### Biaxial strain in the (0001) plane needed for a given volume per atom in Mg3ZnO4 (R3m)

Target: a volume per atom of 9.332 Å³ ± 0.020 Å³ for Mg3ZnO4 (R3m). Setting varied: biaxial strain in the (0001) plane. Method: rigid-ion Morse, run in LAMMPS. Runs are possible only at the following settings: -1, 0, +1 and +2 %.

First run: 0 %, giving 9.478 Å³. The result so far is too high. As stretching a crystal usually gives it more volume, the search moves to -1 %, which yields 9.333 Å³. This matches the target of 9.332 Å³ within the tolerance, so the search ends after two runs.